To identify, among 8 crystals that contain tin, a crystal with a volume per atom of 33.48 Å³ to within 0.80 Å³, RPBE calculations in SIESTA are carried out for one candidate after another. The candidates, together with their mean atomic mass, already known, are set out below.

| candidate | mean atomic mass (u) |
|---|---|
| Si6GeSnO16 (C2) | 25.7 |
| Si3Sn (P-3m1) | 50.7 |
| Ba2Sn (Pnma) | 131.1 |
| ZnCd3Sn2Se5S (P3m1) | 88.9 |
| Si2Ge4SnPb (Cm) | 84.1 |
| SnO2 (rutile) | 50.2 |
| Ge2SnPb (P-4m2) | 117.8 |
| HfSi2SnO8 (Pmmm) | 40.1 |

For crystals that contain tin, previous results indicate that the volume per atom tends to be larger when the mean atomic mass is higher. This tendency informs which candidate is tried.

Starting with Ba2Sn, one obtains a volume per atom of 46.22 Å³. This is too high, so a crystal with a lower mean atomic mass is taken next: Si2Ge4SnPb, whose mean atomic mass is 84.1 u. It gives 27.69 Å³. A straight line through the last two results puts the target at a mean atomic mass of about 98.8 u. Of the remaining candidates, ZnCd3Sn2Se5S comes nearest (88.9 u), and it gives 32.13 Å³. This is too low, so a crystal with a higher mean atomic mass is taken next: Ge2SnPb, whose mean atomic mass is 117.8 u. It gives 33.49 Å³. As the value lies within the tolerance of the target, this crystal is the one sought, found after four runs.